### Dependence of the band gap of HfO2 (Pca2_1) on share of Hf replaced by Zr

At what share of Hf replaced by Zr does the band gap of HfO2 (Pca2_1) come to 6.729 eV, within 0.050 eV? Calculations with revPBE0 in VASP 6.6.1 answer this. Before these calculations, the structures were relaxed with r2SCAN. The computed data cover only the settings 0, 25, 50, 75 and 100 %.

Run one, at 0 %, gives 6.825 eV.

A value above the target at the outermost setting leaves settings on one side only. The next, 25 %, yields 6.565 eV. The search finds no suitable setting. Results for 0 % and 25 %, which are neighbours, bracket 6.729 eV without either falling within the tolerance. Interpolating linearly between them gives about 9 %, while the closest actual setting is 0 %, at 6.825 eV.